The density of Zr5CN4 (C2/m) is calculated at several values of biaxial strain in the (001) plane with PBE in SIESTA 5.4.2, until it reaches 6.925 g/cm³ to within 0.010 g/cm³. Results can only be obtained for 0, +1, +2 and +3 %.

At 0 %, the first calculation gives 7.019 g/cm³.

At this stage the result is too high. It is known that stretching a crystal usually lowers its density, so the search moved to +1 %, which gave 6.920 g/cm³.

This meets the target within the tolerance, so the search is complete after two runs.